# Finding a crystal with a given effective hole mass among crystals that contain selenium

PBE+D3 calculations in CP2K, done one candidate at a time, are used to find which of 13 crystals that contain selenium has an effective hole mass within 0.02 mₑ of 0.40 mₑ. All calculations start from structures previously relaxed with PBEsol.

The band gap of each candidate is known from earlier calculations and is listed in the table below.

| candidate | structure | band gap (eV) |
|---|---|---|
| Zn2Cd4Se3S3 | P3m1 | 0.75 |
| MgZn4CdSe6 | C2 | 1.32 |
| Mg3Zn5Se4S4 | Pm | 1.88 |
| Zn2Cd2TeSe3 | Cm | 0.38 |
| Cd5SeS4 | R3m | 0.76 |
| Zn4Cd8Te4Se3S5 | P1 | 0.73 |
| Si2Se3S | C2 | 2.30 |
| Mg2Zn2Te3Se | Pm | 0.84 |
| Zn4Cd8Te4SeS7 | P1 | 0.77 |
| Al3InHg2Se8 | C2 | 1.34 |
| Zn4Cd8Te4Se5S3 | P1 | 0.72 |
| AlIn3Hg2Se8 | C2 | 0.79 |
| AlGaSe3 | Cm | 0.73 |

We can use a trend from earlier results for crystals that contain selenium: those with a larger band gap mostly show a larger effective hole mass.

Starting with AlIn3Hg2Se8, we obtain 0.21 mₑ. The value is too low. MgZn4CdSe6, whose band gap is larger at 1.32 eV, comes next and gives 0.26 mₑ. Because the last result is too low, the next choice is Mg3Zn5Se4S4, a crystal with a larger band gap (1.88 eV). It gives 0.40 mₑ. The result is within the tolerance, so this is the crystal we were looking for.